For Ga5In3As8 (Cm), the mean nearest-neighbour distance should reach 2.502 Å, within 0.002 Å. The share of In replaced by Al needed is found with MACE-MPA-0 in MACE. The choice is limited to 0, 33.3, 66.7 and 100 %, since runs are possible only there.

Starting at 100 %, the value is 2.478 Å.

Too low at the end of the range: the first run leaves only one side to search. Running 33.3 % next gives 2.502 Å.

This meets the target: at 33.3 % the value is 2.502 Å, found after two runs.